The task is to find a crystal among 11 point defects in crystals that contain arsenic whose change in volume per atom is 0.7 %. A deviation of 0.1 % is allowed. We calculate one candidate after another with LDA in VASP.

Previous calculations provide the distance to the site's neighbours for all candidates. They are listed in the following table.

| candidate | crystal structure | defect | mean distance to neighbours (Å) |
|---|---|---|---|
| Al2InAsP2 | P3m1 | 12.5% Se | 2.6039 |
| Cd2AsBr | R3m | Cu-doped, cell of 28 atoms | 2.2702 |
| AlGa3Sb2As2 | P3m1 | Si-doped, cell of 32 atoms | 2.3716 |
| AlB3As2P2 | R3m | Se-doped, cell of 32 atoms | 2.1634 |
| GaInSbAs | R3m | Sn-doped, cell of 28 atoms | 2.6567 |
| Sc2ZrAs2Se2 | Pmmm | S-doped, cell of 28 atoms | 2.5764 |
| TaNbAsP | Imm2 | 11.1% Ti | 2.5201 |
| Al3In2As5 | R3m | 6.67% Te | 2.7160 |
| Hf2Ru2AsP | P-6 | Si-doped, cell of 36 atoms | 2.6209 |
| Al3Ga3As5P | P3m1 | Ge-doped, cell of 48 atoms | 2.4068 |
| AlIn3As3P | R3m | 16.7% Mg | 2.5844 |

We know something about point defects in crystals that contain arsenic from earlier results. Their distance to the site's neighbours and change in volume per atom mostly rise together. So a candidate with a larger distance to the site's neighbours likely has a larger change in volume per atom. First comes Ge-doped Al3Ga3As5P. The calculated change in volume per atom is 0.1 %. We are below the target. Next is TaNbAsP with 11.1% Ti, with a larger distance to the site's neighbours of 2.5201 Å. Its result is -0.2 %. With TaNbAsP with 11.1% Ti, the result moved in the wrong direction. The rule of thumb failed here. Other factors besides the distance to the site's neighbours must matter. The search goes on. We are below the target. Next is Si-doped Hf2Ru2AsP, with a larger distance to the site's neighbours of 2.6209 Å. Its result is -0.2 %. The result is below the target. The next candidate should have a larger distance to the site's neighbours. We take Al3In2As5 with 6.67% Te, whose distance to the site's neighbours is 2.7160 Å. It gives 2.1 %. A linear estimate from the last two results points to a distance to the site's neighbours near 2.6581 Å. The closest remaining candidate is Sn-doped GaInSbAs (2.6567 Å). The result is 0.7 %. The tolerance is met. We have found the crystal we were looking for.